# Finding the biaxial strain in the (0001) plane that gives Hg2TeS (P3m1) a chosen density

Calculations with Stillinger-Weber, run in LAMMPS 22 Jul 2025, can tell us at which biaxial strain in the (0001) plane the density of Hg2TeS (P3m1) comes to 8.02 g/cm³, within a tolerance of 0.01 g/cm³. It helps to keep in mind that the calculations cover just -0.5, 0, +0.5 and +1 %, and nothing beyond these settings.

We begin at +0.5 %, which gives 7.98 g/cm³. It is known that stretching a crystal usually lowers its density. Because the result obtained so far is too low, the next run uses -0.5 %, and it yields 8.07 g/cm³. Drawing a straight line through the two most recent results points to about +0.06 %. We take the closest setting, 0 %, and get 8.02 g/cm³. That result lies within the tolerance, and the search ends here, after three runs.